Selecting a crystal with a set formation energy from crystals that contain vanadium

Goal: a formation energy of −0.3461 eV/atom, within 0.0200 eV/atom, among 11 crystals that contain vanadium. One candidate per run, calculated with PBE+D3(BJ) in VASP. The following mean nearest-neighbour distances come from earlier calculations on the candidates.

```
candidate	structure	mean nearest-neighbour distance (Å)
VMnS4	P-6m2	2.30
VSbSe4	P3m1	2.64
HfVTe2Se2	Pm	2.62
VSbCl	P3m1	2.51
V2SeS3	P-6m2	2.36
VAlAs2I2	Amm2	2.67
VAlSe2S2	Pm	2.37
V3WTeSe7	P3m1	2.51
YVBr2N2	R3m	2.25
VMoTe3S	P3m1	2.59
Hf3V2Te10	P-3m1	2.80
```

For crystals that contain vanadium, the formation energy is mostly higher where the mean nearest-neighbour distance is larger, according to earlier results. The next candidate is chosen on this basis.

The first candidate is VMoTe3S, with a formation energy of −0.4420 eV/atom. This is too low, so the next candidate has a larger mean nearest-neighbour distance: VSbSe4, with 2.64 Å. It gives −0.3323 eV/atom. The search stops here, since this crystal matches −0.3461 eV/atom.